The task is to pick, from 14 crystals of space group Pmm2 that contain oxygen, one with a mean nearest-neighbour distance of 2.2358 Å, allowing 0.0100 Å either way. The mean nearest-neighbour distance of each candidate is calculated with PBE in SIESTA, one at a time. We do not need to calculate the mean atomic mass, because it is already known for all candidates, and the table lists it.

| candidate | mean atomic mass (u) |
|---|---|
| Ba2In2O5 | 64.9 |
| BaHf2PbO6 | 79.8 |
| AuSn2PO6 | 56.1 |
| BaSrTi2O6 | 41.7 |
| Ba2LaInCu2O7 | 59.0 |
| ScTiSb2O6 | 43.2 |
| SrZr2PbO6 | 57.3 |
| Sr2ScTaO6 | 49.7 |
| TiFeSb2O6 | 44.3 |
| HfTiPb2O6 | 73.7 |
| Mg2ScTaO6 | 37.1 |
| Ca2ScTaO6 | 40.2 |
| Ba3HfTi2O9 | 55.3 |
| CsGaSO | 62.7 |

Earlier results for crystals of space group Pmm2 that contain oxygen show that those with a higher mean atomic mass mostly have a larger mean nearest-neighbour distance. We used this to guide our choice of candidates.

First we calculate Ba3HfTi2O9, which gives 2.1349 Å.

This is too low, so we next take a crystal with a higher mean atomic mass: Ba2In2O5, whose mean atomic mass is 64.9 u. It gives 2.2416 Å.

This is the crystal we were looking for, so the search ends here after two runs.